We search for the biaxial strain in the (100) plane that brings the density of BaPd2SeC (P4mm) to 7.400 g/cm³ ± 0.006 g/cm³. All runs use PET-MAD-S 1.6 in UPET 0.3.1. Runs are possible only at -1, 0, +1 and +2 %.

A first calculation at 0 % yields 7.368 g/cm³. The value so far is too low. Since stretching a crystal usually lowers its density, the next setting is -1 %. It gives 7.403 g/cm³.

That is close enough to 7.400 g/cm³. No further runs are needed. By interpolation, a value of exactly 7.400 g/cm³ corresponds to about -0.91 %.